At which biaxial strain in the (010) plane does the in-plane stress of Si3SnO8 (Immm) come to 13.22 GPa, within 2.00 GPa? We run rigid-ion Morse calculations in LAMMPS 22 Jul 2025 to find out. At present the workflow accepts just the settings -3, -1.5, +1.5 and +3 %.

We start at -3 % and get -17.01 GPa.

The current value is too low, and more stretching needs more tensile stress. The next run therefore uses -1.5 % and returns -7.99 GPa.

Drawing a straight line through the last two results, we expect the target at about +2.0 %. The closest setting we can use is +1.5 %, which gives 6.99 GPa.

By a linear estimate, the target lies at about +2.7 %. The run at +3 %, the nearest available setting, gives 13.19 GPa.

This falls within the tolerance, which completes the search in four runs.

The following table collects every run from the steps above in the order we carried them out.

| strain (%) | in-plane stress (GPa) |
|---|---|
| -3 | -17.01 |
| -1.5 | -7.99 |
| 1.5 | 6.99 |
| 3 | 13.19 |